We look among 15 crystals of space group P4/mmm for one with a density of 5.99 g/cm³, within 0.20 g/cm³. The candidates are calculated one after the other with MACE-MPA-0, using MACE 0.3.16. As a guide, the table below shows the mean atomic mass of each candidate, known beforehand.

| candidate | mean atomic mass (u) |
|---|---|
| CoNi | 58.81 |
| In2Ag3Sn | 111.99 |
| BaZr3O6 | 50.70 |
| YAlN2 | 35.98 |
| HfTa3O8 | 70.78 |
| Y2AlRuO6 | 40.19 |
| Ti2GeSnO6 | 38.31 |
| ZrAlC2 | 35.56 |
| Ba2ZnHgO4 | 75.58 |
| RbMg4As2P | 45.44 |
| TiNbRu2 | 85.73 |
| Ba2MnCoO6 | 48.45 |
| Sm2TiAlO6 | 47.16 |
| Ca2CuSbO4 | 41.18 |
| Pb2SeS | 131.36 |

The choice is guided by earlier results for crystals of space group P4/mmm, in which those with a higher mean atomic mass mostly have a higher density as well.

First, ZrAlC2 is calculated, giving 4.95 g/cm³. The result is below the target. We therefore move to a higher mean atomic mass and take Ba2MnCoO6 (48.45 u), which gives 6.13 g/cm³. That matches the target, 5.99 g/cm³, and the search ends here.